For BaSrZrHfO6 (P2/m), the pressure is sought at which the change in volume per atom comes to -3.422 %, with a tolerance of 0.200 %. The runs are MACE-MPA-0+D3(BJ) calculations performed in MACE. Runs can be performed at 2, 4, 6 and 8 GPa and at no other settings.

The initial run is made at 2 GPa and yields -1.258 %. The search began at an extreme of the available settings. The value obtained there was too high, which leaves only settings on one side. Of these, 4 GPa is taken next and gives -2.442 %. From a linear estimate based on the last two runs, the target lies at about 5.7 GPa. The next run is therefore made at 6 GPa, the nearest available setting, and gives -3.556 %. The result is within the tolerance, so the search is complete after three runs.